### Searching among crystals of space group Pm-3n for a wanted density

Among 13 crystals of space group Pm-3n, I searched for the one whose density is 6.39 g/cm³, with a tolerance of 0.30 g/cm³. I calculated the density for each candidate in turn using PBE in VASP. I started from the known mean atomic mass of the candidates, listed below.

\begin{tabular}{lr}
\hline
candidate & mean atomic mass (u) \\
\hline
Be3Cl & 15.62 \\
RbSi3Ge3 & 55.37 \\
ZnS & 48.72 \\
Mo3H & 72.21 \\
Ge & 72.63 \\
Ba & 137.33 \\
PtGe3 & 103.24 \\
LiCl & 21.20 \\
ScRu3 & 87.04 \\
LiS3 & 25.78 \\
Mn & 54.94 \\
CuI & 95.22 \\
W & 183.84 \\
\hline
\end{tabular}

Among crystals of space group Pm-3n, a higher mean atomic mass mostly goes with a higher density, according to earlier results. This helped me decide which candidate to try.

1. For W, the first candidate, I got a density of 18.61 g/cm³.
2. This was too high, so I chose a crystal with a lower mean atomic mass next: Mn, whose mean atomic mass is 54.94 u. It gave 8.45 g/cm³.
3. Using the last two results for a linear estimate, I expected the target at a mean atomic mass of about 28.80 u. Among the remaining crystals, LiS3 with 25.78 u was the nearest, and its result was 2.72 g/cm³.
4. The straight line through the two most recent results meets the target at a mean atomic mass of about 44.46 u. The nearest candidate still left was ZnS (48.72 u), which gave 3.22 g/cm³.

In the end, the search gave no crystal in the range I needed. My results and the search rule placed the wanted mean atomic mass between 48.72 u and 54.94 u, and none of the candidates still open to me has a value there. The nearest result I obtained belongs to Mn, with 8.45 g/cm³.